Which of 15 crystals of space group Cm has a band gap of 2.680 eV, within 0.100 eV? The band gap is calculated with PBEsol in VASP for one candidate at a time. All structures had first been relaxed with PBE.

Listed below is the mean atomic mass of every candidate, which is known in advance.

| candidate | mean atomic mass (u) |
|---|---|
| Ca4LiGaAs4 | 53.7 |
| Si2Ge4Sn3C | 71.5 |
| Sc2AlGaB2N6 | 24.4 |
| Tl3AsSe2S | 125.4 |
| Ag2Sb2Te3S3 | 93.8 |
| MgZn3Cd2O6 | 45.1 |
| AlGaIn2N4 | 47.8 |
| Bi3Sb | 187.2 |
| Sc2Ta2AgAu | 126.1 |
| Ag2Bi2Te3S3 | 111.3 |
| VW2Si5Ge | 70.2 |
| Mg2ZnCdSe4 | 67.8 |
| Sc2GaInO6 | 37.0 |
| SiSnC | 52.9 |
| Sc2SiGeO7 | 27.5 |

Among crystals of space group Cm, a higher mean atomic mass has mostly gone with a smaller band gap in earlier results, and this guides the search.

1. The first candidate is Bi3Sb, and its band gap comes out as 0.000 eV.
2. Next, because the value is too low, comes Ag2Bi2Te3S3, whose mean atomic mass of 111.3 u is lower. Its result is 0.000 eV.
3. With the result below the target, Sc2AlGaB2N6 is chosen for its lower mean atomic mass of 24.4 u. It gives 2.632 eV.

The crystal thus meets the target within the tolerance, and the search ended.